## Finding the strain along [1-100] under uniaxial stress that gives GaAlN2 (P3m1) a chosen minimum direct gap

We want the strain along [1-100] under uniaxial stress at which GaAlN2 (P3m1) has a minimum direct gap of 3.954 eV, within 0.004 eV. To find it, runs are made with mBJ in VASP 6.6.1. The calculations use structures that had previously been relaxed with PBEsol. Calculations can be run only at the following settings: 0, +0.5, +1 and +1.5 %.

Starting at +1 %, we obtain 3.924 eV. The result falls short of the target, but it does not tell us which way to go. A second run at +1.5 % gives 3.894 eV. A straight line through the last two runs reaches the target at about +0.50 %. The nearest available setting is +0.5 %, which gives 3.954 eV. That is close enough to the target to count, and the search ends here.